Which biaxial strain in the (111) plane brings the density of Ti3AlN (Pm-3m) to 4.510 g/cm³, within 0.010 g/cm³, can be answered with PBEsol calculations in VASP 6.6.1, and that is what was done here. Only -3, -1.5, 0, +1.5 and +3 % are available as settings for the runs.

At 0 %, the first result is 4.489 g/cm³.

The value so far is too low, and since stretching a crystal usually lowers its density, the next setting to try is -3 %, which gives 4.609 g/cm³.

Since the target falls between the values at -3 % and 0 %, -1.5 % was chosen as the next point, which yields 4.545 g/cm³.

The search ends without a match. Between -1.5 % and 0 %, two adjacent settings, the result passes through 4.510 g/cm³, but neither falls within the tolerance. The nearer of the two is 0 %, giving 4.489 g/cm³, and a linear estimate places the target near -0.6 %.

Here is the full list of runs, in the same order as I went through them above.

| strain (%) | density (g/cm³) |
|---|---|
| 0 | 4.489 |
| -3 | 4.609 |
| -1.5 | 4.545 |